Setting the bulk modulus of LiBr (rock salt) by share of Li replaced by K

The goal is the share of Li replaced by K at which LiBr (rock salt) has a bulk modulus of 17.9 GPa, to within 0.6 GPa. Each run uses PBEsol in Quantum ESPRESSO 7.5. Runs are possible only at 0, 25, 50, 75 and 100 %.

We start at 100 % and get 16.0 GPa.

The value from the first run is too low. That run used an extreme setting, so every remaining setting lies on one side. We try 75 % next and get 17.6 GPa.

This meets the target, 17.9 GPa, within the tolerance. The search took two runs.